For ZnO (wurtzite), the biaxial strain in the (0001) plane giving a volume per atom of 11.97 Å³ within 0.01 Å³ is sought through Tersoff calculations in LAMMPS. We considered exclusively the values 0, +0.75, +1.5 and +2.25 %.

A first calculation at 0 % returns 11.79 Å³.

At this stage the result is too low. It is known that stretching a crystal usually gives it more volume. The search therefore moves to +1.5 %, which yields 11.97 Å³. The result agrees with the target of 11.97 Å³ within the tolerance, and the search is complete.